Calculations with r2SCAN in the unnamed code are used to find the pressure for which Ta (bcc) attains a phonon-limited resistivity at 300 K of 13.11 μΩ cm, to within 0.06 μΩ cm. The settings considered here are restricted to 0, 1.5, 3 and 4.5 GPa.

An initial run is made at 0 GPa and results in 14.29 μΩ cm. Since the result at the outermost setting already exceeded the target, only settings on one side were left. The calculation was then repeated with 3 GPa, which gave 13.45 μΩ cm. A straight line through the last two runs reaches the target at about 4.2 GPa. The nearest available setting, 4.5 GPa, gives 13.08 μΩ cm. This lies within the tolerance, and the search was concluded after three runs.